Search for Zr2Hf2C3N (R-3m): at what biaxial strain in the (0001) plane is the mean nearest-neighbour distance equal to 2.2970 Å, within 0.0010 Å? Each run is a PET-OMat-S calculation in UPET 0.3.1. Runs are available only at -1, -0.5, 0, +0.5 and +1 %.

The first run is at +0.5 %. It gives 2.3028 Å. Current value: too high. It is known that stretching a crystal usually moves its atoms apart. That points to 0 %, which gives 2.2974 Å. This meets the target of 2.2970 Å. No further runs.